### Screening crystals of space group Pm for a target minimum direct gap

This search aims to find which of 13 crystals of space group Pm reaches a minimum direct gap of 3.9 eV, to within 0.2 eV. The calculations use HSE06@PBE in GPAW, one crystal after another. All values refer to crystal structures that were relaxed beforehand with PBEsol.

For every candidate, the mean atomic mass is known in advance and given in the following table.

| candidate | mean atomic mass (u) |
|---|---|
| Ge6Te2Se3S | 80.00 |
| La2LuYO6 | 63.77 |
| Zn2AlGa2InO8 | 38.57 |
| Al4TeSeS2 | 47.33 |
| Mg4CdHgAs4 | 70.99 |
| MgZnCd2O4 | 47.31 |
| K2TaNbO6 | 44.80 |
| Rb2PNO6 | 31.19 |
| HfGe5N8 | 46.69 |
| ZnCd3Te2Se2 | 101.97 |
| TaNbP2O8 | 38.65 |
| Al5GaP6 | 32.54 |
| Si5PbN8 | 32.83 |

Among crystals of space group Pm, the mean atomic mass and the minimum direct gap tend to move in opposite directions in earlier results, so a higher mean atomic mass points to a smaller minimum direct gap. This helps decide where to look. First in line is ZnCd3Te2Se2, with a calculated minimum direct gap of 1.2 eV. The value lies below the target. A lower mean atomic mass is needed, and Mg4CdHgAs4, with 70.99 u, gives 0.6 eV. Contrary to the rule of thumb, Mg4CdHgAs4 lands further from the target, a reminder that the mean atomic mass does not tell the whole story. The search continues from here. Being too low, the result points towards a lower mean atomic mass, so Rb2PNO6 is tried next. Its mean atomic mass is 31.19 u, and it yields 5.1 eV. Drawing a straight line through the two latest results suggests a mean atomic mass of roughly 41.80 u. The nearest remaining candidate is K2TaNbO6, at 44.80 u, which yields 4.0 eV. That is within the tolerance, so this crystal is the one the search was looking for, found after four runs.